**A target effective hole mass among crystals that contain tungsten**

Using PBEsol in the unnamed code, we calculate the effective hole mass of 10 crystals that contain tungsten one by one until a value of 2.210 mₑ, within 0.060 mₑ, turns up. The table below lists the band gap for each candidate, taken from earlier calculations.

```
candidate            band gap (eV)
CaWPb2O6 (I4/m)                2.0
CsNbWO6 (Imma)                 2.8
LiWAsO6 (Imma)                 2.4
Na4WMoO8 (F-43m)               4.5
Rb3W2Cl9 (P6_3/mmc)            1.2
Cs2NbW2SbO12 (C2/m)            2.9
MnWO4 (P2/c)                   0.5
W2PN3 (Cm)                     0.6
WSe3 (P4/ncc)                  0.4
Zr2WMoO10 (Cm)                 0.8
```

We choose candidates with one rule in mind: in earlier results for crystals that contain tungsten, those with a larger band gap mostly had a larger effective hole mass. We start with LiWAsO6. Its effective hole mass comes out as 1.125 mₑ. That's too low, so next is a crystal with a larger band gap: CsNbWO6, at 2.8 eV. It gives 1.565 mₑ. The result is below the target, which points to a crystal with a larger band gap. For Cs2NbW2SbO12, with a band gap of 2.9 eV, the value obtained is 1.749 mₑ. Because the result is too low, Na4WMoO8 is calculated next. Its band gap of 4.5 eV is larger, and it yields 5.051 mₑ. The search comes up empty this time. Every result so far, together with the rule we followed, points to a band gap between 2.9 eV and 4.5 eV for the wanted crystal. Yet no untried candidate has a value in that window. Cs2NbW2SbO12 came closest, with 1.749 mₑ.